At which number of layers does the band gap of Ga2TeSe (P3m1) reach 1.259 eV, to within 0.030 eV? We answer this with PBE+D3(BJ) calculations in VASP 6.6.1. Runs are possible only at the following settings: 1, 2, 3 and 4 layers.

At 3 layers, the first result is 0.782 eV. The result lies too low. A single run shows no direction, so we add one at 4 layers, giving 0.650 eV.

That moved away from the target. We go to the other side instead, to 1 layer, and get 1.241 eV. This meets the target of 1.259 eV within the tolerance, so no further runs are needed. In total the search took three runs.